### The biaxial strain in the (0001) plane at which KCd4P3 (R-3m) reaches a target density

For KCd4P3 (R-3m), we search for the biaxial strain in the (0001) plane that gives a density of 5.286 g/cm³ within 0.020 g/cm³. The calculations use PBEsol in the unnamed code. The available settings are -3, -1.5, 0, +1.5 and +3 %, and no others.

Our first run uses 0 % and returns 5.087 g/cm³. The current result is too low. It is known that stretching a crystal usually lowers its density. The search accordingly steps to −3 %, where the value becomes 5.287 g/cm³. The result meets the target within the tolerance, and the search stops after two runs. An interpolation between the runs places exactly 5.286 g/cm³ at about −2.98 %.